The search covers 10 crystals that contain caesium. The target is a maximum zone-centre phonon frequency without LO shift of 55.7 cm⁻¹ with a tolerance of 10.0 cm⁻¹, and each candidate is calculated singly with PET-OMat-S in UPET. The mean atomic mass of each candidate needs no new calculation. It is given in the table below.

| candidate | mean atomic mass (u) |
|---|---|
| CsFeNiAs2 (I-4m2) | 79.46 |
| CsPbF3 (cubic perovskite) | 79.42 |
| CsRbCa2Cl6 (P4/mmm) | 51.12 |
| CsFeMoP2 (I-4m2) | 69.33 |
| Cs4AgRhC4 (P-3m1) | 79.05 |
| Cs2NaMoF6 (Fm-3m) | 49.87 |
| Cs3KAg2As2 (Pm) | 100.43 |
| Cs4MnNi3F12 (R-3m) | 49.53 |
| CsCuI3 (P6_3/mmc) | 115.43 |
| CsPbI3 (cubic perovskite) | 144.16 |

Among crystals that contain caesium, a higher mean atomic mass mostly goes with a smaller value of the maximum zone-centre phonon frequency without LO shift, according to earlier results. The search uses this relation.

The search starts with CsPbF3, which gives 150.8 cm⁻¹. The value exceeds the target, so the search moves to a higher mean atomic mass. The next candidate, CsFeNiAs2, has 79.46 u. It yields 285.4 cm⁻¹. The rule of thumb fails for CsFeNiAs2, whose result lies further from the target. Other factors besides the mean atomic mass must play a role. The search proceeds. Since the result is too high, a candidate with a higher mean atomic mass is chosen. Cs3KAg2As2 has a mean atomic mass of 100.43 u and gives 199.7 cm⁻¹. A linear estimate based on the two most recent results suggests a mean atomic mass of about 135.67 u. The nearest remaining crystal is CsPbI3, whose mean atomic mass is 144.16 u. It gives 61.0 cm⁻¹. With this result the sought crystal is found. The search is complete.